Which of the crystals of two elements has the wanted band gap?

The task is to find, among 8 crystals of two elements, a crystal whose band gap is 4.815 eV, to within 0.200 eV. Each candidate is calculated in turn with PBEsol+SOC in Elk 10.4.9. Before these calculations, the structures had been relaxed with another method, PBE.

We start from the mean atomic mass, which is known for all candidates. It is listed here:

| candidate | structure | mean atomic mass (u) |
|---|---|---|
| AlN | zinc blende | 20.5 |
| CsCl | CsCl type | 84.2 |
| BaO | rock salt | 76.7 |
| InRh | CsCl type | 108.9 |
| RbF | P6_3/mmc | 52.2 |
| CdCu | CsCl type | 88.0 |
| SiGe | zinc blende | 50.4 |
| SrF2 | fluorite | 41.9 |

In earlier results for crystals of two elements, the mean atomic mass and the band gap have mostly moved in opposite directions, so that a higher mean atomic mass usually means a smaller band gap. We follow this pattern when choosing the next candidate. We begin with CdCu. Its band gap comes out as 0.000 eV. That is too low, so the next candidate should have a lower mean atomic mass: SrF2, at 41.9 u. It gives 6.611 eV. A linear estimate from the two most recent results suggests a mean atomic mass of roughly 54.4 u. The closest candidate left is RbF, at 52.2 u, which yields 4.904 eV. This matches the target within the tolerance, so this crystal is the one we were looking for.